Screening films with (110) faces that contain oxygen for a target ionisation energy

PBE calculations in CP2K 2026.2, one candidate at a time, are used to find which of 16 films with (110) faces that contain oxygen reaches an ionisation energy of 6.759 eV within 0.100 eV. Structures were relaxed beforehand with PBEsol.

Earlier calculations give the band gap of each candidate:

| candidate | crystal structure | film | band gap (eV) |
|---|---|---|---|
| ScTaO4(110) | I4_1md | 9.5 Å | 3.706 |
| Si2N2O(110) | Cmc2_1 | 14.1 Å | 3.997 |
| HfSiO4(110) | F-43m | 5.8 Å | 0.856 |
| Mg3ZnO4(110) | P4/mmm | 8.5 Å | 2.413 |
| TiO2(110) | I4_1/amd | 6.7 Å | 2.238 |
| Ta2O5(110) | Cmmm | 3.7 Å | 2.881 |
| HfTiO4(110) | I4_1md | 9.4 Å | 2.927 |
| Cs2NiO2(110) | I4/mmm | 12.3 Å | 1.155 |
| NbGaO4(110) | C2/m | 7.2 Å | 3.521 |
| NbBO4(110) | I4_1/amd | 6.6 Å | 2.701 |
| Ti2N2O(110) | Cmc2_1 | 5.1 Å | 2.248 |
| In2Si2O7(110) | C2/m | 10.4 Å | 2.362 |
| Y2Si2O7(110) | C2/m | 16.1 Å | 4.345 |
| Mg5Zn2O7(110) | – | 10 Å, Zn at the surface | 1.230 |
| Mg3Zn2O5(110) | I4/mmm | 6.4 Å | 2.151 |
| Mg4ZnO5(110) | C2/m | 5.6 Å | 1.304 |

Earlier results show that films with (110) faces that contain oxygen with a larger band gap mostly have a higher ionisation energy. The selection follows this trend. TiO2(110) is tried first, with an ionisation energy of 6.495 eV. The result falls short of the target. Next is Mg3ZnO4(110), with a larger band gap of 2.413 eV, which yields 4.860 eV. The result of Mg3ZnO4(110) moved away from the target, against the rule of thumb, so the band gap is not all that counts. The search continues. To raise the result, the next candidate has a larger band gap: Si2N2O(110) at 3.997 eV, yielding 6.846 eV. This crystal meets the target of 6.759 eV, ending the search after three runs.